Search among crystals that contain magnesium for a given elastic constant C13

The question is which of 13 crystals that contain magnesium reaches an elastic constant C13 of 36.7 GPa, with a tolerance of 3.0 GPa. Candidates are calculated individually with MACE-MPA-0 in MACE 0.3.16. For each candidate, the formation energy from earlier calculations is given below.

| candidate | structure | formation energy (eV/atom) |
|---|---|---|
| MgZn4O5 | R-3m | -1.713 |
| Mg3Si2GeAs6 | P31m | -0.176 |
| MgZnCuO3 | P3m1 | -1.596 |
| MgAl3GaCuO8 | R3m | -2.564 |
| MgAl2N2 | R-3m | -0.957 |
| MgPbS2 | P3m1 | -0.857 |
| Mg2HgS3 | P3m1 | -0.982 |
| MgTi2Ga | I-4m2 | -0.109 |
| Mg2Hg2SeS3 | R3m | -0.744 |
| MgTiAl2O6 | P4/mmm | -2.483 |
| Mg10CdPb | P-62m | -0.027 |
| MgMnSeS | R3m | -0.880 |
| KYMgN2 | P-4m2 | -0.615 |

The candidates are crystals that contain magnesium. For such crystals that contain magnesium, earlier results link a higher formation energy with a lower elastic constant C13 in most cases. The choice relies on this link.

For the first candidate, KYMgN2, the elastic constant C13 comes out as 11.5 GPa. Since the value is below the target, a crystal with a lower formation energy is chosen next. This is Mg2HgS3 (-0.982 eV/atom), which gives 36.6 GPa. This is within the tolerance. The search ends after two runs with this crystal.